Runs with HSE06 in PySCF search for the biaxial strain in the (001) plane that brings the minimum direct gap of Al4As3P (Amm2) to 1.98 eV, within 0.01 eV. Structures come from an earlier relaxation with PBE. At 0, +0.75, +1.5 and +2.25 % a run is possible, and at no other setting.

Starting at 0 % yields 2.15 eV. Already at an end of the range, the first run gave a value that is too high. That leaves settings on one side only. Next is +0.75 %, which gives 2.07 eV.

By a linear estimate, the target lies near +1.59 %. The next run uses the nearest setting, +1.5 %, and returns 1.98 eV. Here the search ends, since the result is within the tolerance.